**Which of the crystals of space group Pnnm has the wanted minimum optical phonon frequency**

We look for a crystal among 10 crystals of space group Pnnm whose minimum optical phonon frequency is 135 cm⁻¹, to within 5 cm⁻¹. Candidates are calculated one by one with r2SCAN in VASP. The table below lists the volume per atom of each candidate, taken from earlier calculations.

\begin{tabular}{lr}
\hline
candidate & volume per atom (Å³) \\
\hline
NiAs2 & 16.2 \\
RuAs2 & 16.9 \\
OsSb2 & 21.7 \\
FeSe2 & 16.4 \\
OsP2 & 14.8 \\
FeS2 & 13.5 \\
FeTe2 & 21.1 \\
CaBr2 & 33.1 \\
PtO2 & 10.8 \\
CaCl2 & 28.1 \\
\hline
\end{tabular}

In earlier results for crystals of space group Pnnm, the minimum optical phonon frequency was mostly lower when the volume per atom was larger. The next candidate is chosen with this in mind. We start with FeS2. Its minimum optical phonon frequency is 212 cm⁻¹. The result lies above the target, so the search moves to a larger volume per atom. OsSb2, at 21.7 Å³, gives 99 cm⁻¹. A straight line through the last two results puts the target at a volume per atom of about 19.1 Å³. Of the remaining candidates, FeTe2 comes nearest (21.1 Å³), and it gives 116 cm⁻¹. Since the value falls short of the target, FeSe2 was taken next because of its smaller volume per atom of 16.4 Å³. The result is 152 cm⁻¹. A linear estimate from the last two results points to a volume per atom of about 18.6 Å³. The closest candidate left is RuAs2, at 16.9 Å³. It gives 134 cm⁻¹. So this is the crystal that was looked for, and no further candidates need to be checked.